How I found the pressure for a chosen lattice parameter a in TiSiC2 (P6_3mc)

I searched for the pressure at which the lattice parameter a of TiSiC2 (P6_3mc) comes to 3.2166 Å, with a tolerance of 0.0030 Å, running PBE in VASP 6.6.1. For this I'm restricted to runs at 0, 4, 8 and 12 GPa.

At 0 GPa the first calculation gives 3.2370 Å.

At this point the value is too high. Since pressure usually shortens the lattice parameters, I moved to 4 GPa, which gave 3.2171 Å.

Since this is within the tolerance, I ended the search here.